This search looks for a crystal with a density of 4.42 g/cm³, within 0.30 g/cm³, among 11 crystals that contain molybdenum. Each candidate is calculated separately with PBE as implemented in VASP. The candidates and their known mean atomic mass are listed below.

```
candidate          mean atomic mass (u)
HfMoTe6 (P3m1)                   130.00
MoSi7 (P4/mmm)                    36.57
PtMo2Te2 (P4/mbm)                128.44
MoSi5 (P4/mmm)                    39.40
PtMoTe3 (R-3m)                   134.77
TiMoSi4 (Cmmm)                    42.69
BeTlMo (P6_3/mmc)                103.11
Mo2H5 (P4mm)                      28.13
Zr2BeMo3 (P-6m2)                  79.89
Sc4Mo (Im-3m)                     55.15
CsMoPb4 (P6/mmm)                 176.28
```

For crystals that contain molybdenum, earlier results indicate that the density is mostly higher where the mean atomic mass is higher. This trend is used to select the next candidate. The first calculation, for TiMoSi4, gives 5.10 g/cm³. This is above the target, so a crystal with a lower mean atomic mass is taken next: Mo2H5, with a mean atomic mass of 28.13 u. It gives 3.79 g/cm³. A straight line through the last two results places the target at a mean atomic mass of about 35.13 u. Of the remaining candidates, MoSi7 comes closest, at 36.57 u, and gives 4.25 g/cm³. With this result the target of 4.42 g/cm³ is met within the tolerance, and the search among the crystals ends here.